# A minimum direct gap to order: picking from crystals that contain molybdenum

To find which of 13 crystals that contain molybdenum reaches a minimum direct gap of 1.400 eV, to within 0.030 eV, the candidates go through LDA calculations in VASP one at a time. All geometries had first been relaxed with PBE+D3(BJ), a different method from the one used here.

The mean atomic masses of all candidates are known from the start:

```
candidate   structure  mean atomic mass (u)
W2Mo2TeSe7         Pm                 103.3
Mo2Se3S          P3m1                  76.8
W3MoTe3Se5         Pm                 118.8
MoTeSe           P3m1                 100.8
WMoTeS3          P3m1                  83.9
W2Mo2SeS7          Pm                  71.9
W3MoS8           Pmm2                  75.3
MoS2         P6_3/mmc                  53.4
MoSe2             R3m                  84.6
WMo3Se3S5          Cm                  72.4
WMoTe2S2           Cm                  99.9
WMoSe4           Pmma                  99.3
W3MoTe4Se4       Pmm2                 122.8
```

Within crystals that contain molybdenum, earlier results link a higher mean atomic mass to a smaller minimum direct gap in most cases. That link steers the choice.

For WMo3Se3S5, the first candidate, the result is 1.358 eV. The value falls short, which calls for a lower mean atomic mass. Next comes W2Mo2SeS7, with 71.9 u, and it yields 1.395 eV. This crystal meets the target, and the search stops here.